For MnBr2 (single layer), the biaxial strain in its plane is adjusted until the band gap comes to 1.472 eV, within 0.007 eV. The band gap is calculated with PBEsol in SIESTA 5.4.2. Runs are available only at 0, +0.5, +1 and +1.5 %.

The first setting is 0 %. It gives 1.420 eV. The starting setting was the most extreme one available. Its value fell short of the target. Settings on the far side do not exist, so the search moved the other way. With +1 %, the value is 1.495 eV. From a straight line through the last two runs, the target lies at about +0.69 %. At +0.5 %, the nearest setting, the result is 1.458 eV. The result for +0.5 % lies on one side of 1.472 eV, and the result for +1 % lies on the other. No setting lies between +0.5 % and +1 %. Neither result is close enough. The nearer result belongs to +0.5 % and is 1.458 eV. A linear estimate for the target setting is about +0.69 %.